The task is to find the strain along [010] under uniaxial stress at which Al4SbAsP2 (Pmm2) has a volume per atom of 23.272 Å³. A deviation of 0.020 Å³ is allowed. Each run is a calculation with PBE+D3, done in CP2K 2026.2. A calculation is possible at -2, -1, 0, +1 and +2 %, but at no other setting.

First, a run at +1 %. This gives 23.397 Å³.

We have a value that is too high. It is known that stretching a crystal usually gives it more volume. This points to -1 % as the next setting. That run gives 23.160 Å³.

A straight line through the last two runs reaches the target at about -0.1 %. The nearest setting available is 0 %. It gives 23.280 Å³.

This value is close enough to the target of 23.272 Å³. The search stops here.